## Screening of crystals that contain tellurium by volume per atom

Among 13 crystals that contain tellurium, a crystal with a volume per atom of 31.88 Å³, within 0.30 Å³, is sought. Calculations with PET-OMat-S+D3(BJ) in UPET are carried out for one candidate after another.

The candidates are listed below together with their known mean atomic mass.

<table>
<tr><th>candidate</th><th>mean atomic mass (u)</th></tr>
<tr><td>Cs6ZnSnTe6 (Cm)</td><td>125</td></tr>
<tr><td>Zn3CdTe4 (Pmm2)</td><td>102</td></tr>
<tr><td>Bi3Te2Se (P-3m1)</td><td>160</td></tr>
<tr><td>ScSb3Te4Se2 (R3m)</td><td>108</td></tr>
<tr><td>BiSbTe3 (P2/m)</td><td>143</td></tr>
<tr><td>SbAsTeSe2 (R3m)</td><td>96</td></tr>
<tr><td>Sb2TeSeS (P2/m)</td><td>96</td></tr>
<tr><td>Ga4TeSeS2 (P3m1)</td><td>69</td></tr>
<tr><td>Cu2HgSiTe4 (I-4)</td><td>108</td></tr>
<tr><td>Cd5HgTe3Se3 (Cm)</td><td>115</td></tr>
<tr><td>InBiTe3 (C2/m)</td><td>141</td></tr>
<tr><td>Cd4TeSeS2 (Cm)</td><td>90</td></tr>
<tr><td>Bi2Sb4Te6Se3 (C2/m)</td><td>127</td></tr>
</table>

A trend known from earlier results for crystals that contain tellurium was used: a higher mean atomic mass mostly goes with a larger volume per atom. First, Bi2Sb4Te6Se3 is calculated, giving a volume per atom of 30.67 Å³. A crystal with a higher mean atomic mass is required, as the last value is too low. InBiTe3, whose mean atomic mass is 141 u, yields 32.12 Å³. The target of 31.88 Å³ is matched within the tolerance by this crystal, and the search was closed after two runs.